For Ge (P4_32_12), the biaxial strain in the (001) plane is sought at which the mean nearest-neighbour distance comes to 2.488 Å, with a tolerance of 0.001 Å. Each run is an r2SCAN+rVV10 calculation in VASP 6.6.1. Calculations are available only at -0.5, 0, +0.5 and +1 %.

At 0 %, the starting point, the value is 2.480 Å. It is known that stretching a crystal usually moves its atoms apart. Given a result that is too low, the search continued with +1 %, which gave 2.498 Å. A linear estimate from the last two runs places the target near +0.44 %. The closest setting that can be used is +0.5 %, and it yields 2.489 Å. This lies within the tolerance, and the search ends after three runs.